Calculations with PBEsol in VASP determine the biaxial strain in the (10-10) plane that brings the density of In2AsN (P3m1) to 6.277 g/cm³ within 0.004 g/cm³. The available settings are limited to -1.5, -1, -0.5 and 0 %.

Run 1 at 0 %: 6.220 g/cm³. The value so far is too low. Since stretching a crystal usually lowers its density, the next setting is −1 %, which gives 6.279 g/cm³. With 6.279 g/cm³ at −1 %, the target of 6.277 g/cm³ is met after two runs.